For Rb2KNb3O9 (P3m1), the share of Nb replaced by Ta giving a lattice parameter c of 7.07 Å (within 0.01 Å) is determined by a series of HSE06 runs in the unnamed plane-wave code. No settings other than 0, 33.3, 66.7 and 100 % were considered in the runs.

A first run at 66.7 % gives 7.01 Å. Too low a value is obtained, so a second run is made at 33.3 % to establish the direction. The result is 7.04 Å. The last step went the right way but not far enough, so 0 %, further on, is tried next. It gives 7.07 Å. The target of 7.07 Å is met within the tolerance, and the search is stopped.